Among 13 crystals of two elements, we looked for one with a bulk modulus of 143.7 GPa, allowing 10.0 GPa, and evaluated the candidates one by one with LDA in VASP.

The table below lists the mean nearest-neighbour distance of each candidate, as known from earlier calculations.

```
candidate,mean nearest-neighbour distance (Å)
GaP (zinc blende),2.34
CdTe (zinc blende),2.78
HgS (zinc blende),2.53
NbN (rock salt),2.18
AlSb (zinc blende),2.65
GaSe (rock salt),2.69
Fe3Au (Cu3Au type),2.59
Mg2Pb (antifluorite),2.92
TlS (I4/mcm),2.73
GaS (rock salt),2.57
TaC (rock salt),2.21
NiIr3 (P4/mmm),2.59
Ru3Ge (Cu3Au type),2.67
```

Among crystals of two elements, a larger mean nearest-neighbour distance has mostly gone with a lower bulk modulus in earlier results, and this guides which candidate to try.

1. Starting with Ru3Ge, we obtain 295.2 GPa.
2. The value is above the target, and the next candidate therefore has a larger mean nearest-neighbour distance. For Mg2Pb, with 2.92 Å, the result is 42.4 GPa.
3. A linear estimate from the last two results points to a mean nearest-neighbour distance of about 2.82 Å. Among those left, CdTe (2.78 Å) is closest, with a result of 46.1 GPa.
4. This is too low, so we turned to a crystal with a smaller mean nearest-neighbour distance: GaSe, whose mean nearest-neighbour distance is 2.69 Å, gives 73.7 GPa.

Taken together, the results so far and the rule guiding the search place the wanted crystal at a mean nearest-neighbour distance between 2.67 Å and 2.69 Å, but none of the remaining untried candidates falls in that range. The closest result was that of GaSe, at 73.7 GPa, so the search ends here after four runs without a match.